Finding the strain along [001] under uniaxial stress that gives AlGa4InN6 (Cmmm) a desired density

We next determine the strain along [001] under uniaxial stress that gives AlGa4InN6 (Cmmm) a density of 7.079 g/cm³, within 0.004 g/cm³, through a series of PBEsol calculations in the unnamed code. Runs are available at -1.6, -0.8, 0, +0.8 and +1.6 % and at no other settings.

Our first calculation was done at 0 %. It yields 7.103 g/cm³.

The value so far is too high. Since stretching a crystal usually lowers its density, the next run moved to +1.6 %, which gave 7.058 g/cm³.

Following a straight line through the two most recent runs, we expect the target around +0.85 %. At +0.8 %, the nearest available setting, we obtain 7.081 g/cm³.

The result falls within the tolerance, so this setting is the one we keep.